# Identification of a crystal with a specified transverse speed of sound among crystals of four elements

Among 13 crystals of four elements, a crystal is sought whose transverse speed of sound is 2.42 km/s, to within 0.09 km/s. For this purpose the transverse speed of sound is calculated candidate by candidate with MACE-MPA-0 using MACE. Earlier calculations provide the mean nearest-neighbour distance for every candidate. These values are collected in the following table.

| candidate | structure | mean nearest-neighbour distance (Å) |
|---|---|---|
| Al3Ga3As2P4 | Cm | 2.400 |
| TiTaVSi6 | P2 | 2.519 |
| Si6GeSn2C7 | P3m1 | 1.979 |
| MgZn3CdO5 | Cm | 2.017 |
| AlGaSbAs | P3m1 | 2.546 |
| HfW2Mo3C6 | P3m1 | 2.190 |
| CdCu2GeTe4 | Ama2 | 2.623 |
| Al5As2P2N | R3m | 2.258 |
| Nb3CoAgMo3 | R3 | 2.532 |
| ZnBeSi2As4 | I-42m | 2.317 |
| Dy2TaNbO8 | P2 | 1.993 |
| La8SeS7O4 | P1 | 2.604 |
| SrCaGe2O6 | Pmma | 2.059 |

For crystals of four elements, a larger mean nearest-neighbour distance has mostly been found to go with a lower transverse speed of sound in earlier results, and the choice of the next candidate is guided accordingly.

1. For the first candidate, Si6GeSn2C7, the calculation gives 3.65 km/s.
2. A crystal with a larger mean nearest-neighbour distance is needed because the last value is too high. The choice falls on ZnBeSi2As4 (mean nearest-neighbour distance 2.317 Å), which gives 2.94 km/s.
3. From a straight line through the two most recent results, a mean nearest-neighbour distance of about 2.565 Å is expected to meet the target. The next candidate is AlGaSbAs, whose mean nearest-neighbour distance of 2.546 Å comes closest, and the result is 2.43 km/s.

Since this value lies within the tolerance, the crystal is identified as the one that was sought, three runs having been made in all.